Which biaxial strain in the (001) plane brings AlInP2 (P-4m2) to the wanted volume per atom?

This report tracks a search: we vary the biaxial strain in the (001) plane for AlInP2 (P-4m2) until its volume per atom reaches 23.471 Å³ within 0.010 Å³, calculating with GFN1-xTB in tblite. We restrict the search to -1.5, -1, -0.5 and 0 %, since the setup allows runs at these settings only.

Our first run uses 0 % and returns 23.752 Å³. The result so far is too high. Since stretching a crystal usually gives it more volume, the search moves to -0.5 %, which gives 23.661 Å³. A linear estimate from the last two runs puts the target near -1.54 %. We run the nearest available setting, -1.5 %, and get 23.469 Å³. This falls within the tolerance, which completes the search in three runs.